Locating a prescribed Debye temperature among crystals with the rock-salt structure

A search was undertaken among 8 crystals with the rock-salt structure for a Debye temperature of 316.09 K, within 10.00 K. Candidates are treated individually, with PBE+D3(BJ) in VASP. The mean atomic mass of each candidate is already known and is listed in the following table.

```
candidate  mean atomic mass (u)
CdSe                         96
InN                          64
CdO                          64
CdS                          72
ZnSe                         72
ZnO                          41
SrO                          52
InSe                         97
```

Among crystals with the rock-salt structure, earlier results indicate that a higher mean atomic mass mostly goes with a lower Debye temperature. The selection of candidates is guided accordingly.

The first candidate is SrO, whose Debye temperature comes out as 438.34 K.

As the value is too high, the search moved to a higher mean atomic mass, taking CdS (72 u). The outcome was 307.97 K.

This crystal meets the requirement, and the search is accordingly closed.